At which uniaxial strain along x does the pressure of BN (wurtzite) reach -8.19 GPa, within 0.40 GPa? Calculations with PBE in the unnamed code are used to answer this. Calculations are available at +0.6, +1.2, +1.8, +2.4 and +3 % and at no other settings.

At +0.6 %, the starting point, the result is -2.18 GPa. With the current result too high, the next step follows from the fact that stretching a crystal lowers the pressure in it. That step is +1.2 %, and its value is -4.27 GPa.

Fitting a straight line to the last two runs gives an estimate of about +2.33 % for the target. With +2.4 % as the nearest available setting, the result is -8.24 GPa. This lies within the tolerance of the target, and the search ends after three runs.

The complete sequence of runs, as carried out, is summarised in the following table.

```
strain (%)  pressure (GPa)
0.6                  -2.18
1.2                  -4.27
2.4                  -8.24
```